Using CP2K with optB88-vdW, we calculate the mean nearest-neighbour distance of 9 crystals that contain ruthenium one at a time, until one reaches 2.75 Å within 0.01 Å.

Below, every candidate appears with its known mean atomic mass.

| candidate | mean atomic mass (u) |
|---|---|
| Al2Ru (Cmcm) | 52 |
| Ti3RuOs2 (P-3m1) | 104 |
| PtRu (WC type) | 148 |
| Al2NiRu (Heusler) | 53 |
| NiCuRu (Imm2) | 74 |
| LaCd2Ru2B (P4/mmm) | 96 |
| Al2Ru (Pnma) | 52 |
| NbRu3 (Cu3Au type) | 99 |
| RuMo (P-3m1) | 99 |

For crystals that contain ruthenium, earlier results mostly pair a higher mean atomic mass with a larger mean nearest-neighbour distance. Candidates are picked with this in mind. A first run on Al2NiRu yields 2.56 Å. The value lies below the target. Next is Ti3RuOs2, whose mean atomic mass of 104 u is higher, and it gives 2.67 Å. The linear estimate from the last two results is a mean atomic mass of about 141 u. PtRu, with 148 u, is nearest among those left and gives 2.74 Å. Here the search ends, since this is the crystal that was looked for.